## Searching crystals that contain indium for a target shear modulus

Among 9 crystals that contain indium, the search looks for a shear modulus of 37 GPa, within 2 GPa. Each candidate receives its own calculation with PET-MAD-S 1.6 in UPET 0.3.1. For each candidate, the formation energy is already known from earlier calculations:

```
candidate          formation energy (eV/atom)
Sc2Al2InN5 (R-3m)                     -1.3893
LiY6In (P-6m2)                        -0.0929
Ga2InBi3 (P3m1)                       -0.0359
In2TeS (R-3m)                         -0.4602
InCuTe2 (R-3m)                        -0.1814
AlGaIn4Sb6 (P3m1)                     -0.2149
InAg9SnBi (P3m1)                       0.0398
AlIn2Sb3 (P-3m1)                      -0.0190
GaIn2N3 (Imm2)                        -0.2692
```

Earlier results for crystals that contain indium show that those with a higher formation energy mostly have a lower shear modulus. This guides the choice of candidates.

The search starts with Sc2Al2InN5, whose shear modulus comes out at 152 GPa. Too high. A candidate with a higher formation energy follows, namely AlGaIn4Sb6 at -0.2149 eV/atom, and yields 23 GPa. The last two results, joined by a straight line, point to a formation energy of about -0.3424 eV/atom. GaIn2N3 (-0.2692 eV/atom) lies nearest and gives 68 GPa. The search ends without a match. The results so far and the rule that guides the search place the wanted crystal at a formation energy between -0.2692 eV/atom and -0.2149 eV/atom, but no untried candidate falls in that range. The closest result belongs to AlGaIn4Sb6, at 23 GPa.